Ta2MoC3 (C2/m): steering its density with the strain along [001] under uniaxial stress

Which strain along [001] under uniaxial stress brings the density of Ta2MoC3 (C2/m) to 12.563 g/cm³, give or take 0.009 g/cm³? Runs with PET-OMat-S in UPET 0.3.1 settle it. The available runs cover -1.5, -0.75, 0, +0.75 and +1.5 % and nothing in between.

A first run at 0 % returns 12.473 g/cm³. The value so far is too low. Since stretching a crystal usually lowers its density, the next setting to try is −1.5 %, which gives 12.563 g/cm³. This result falls inside the tolerance, and the search stops here.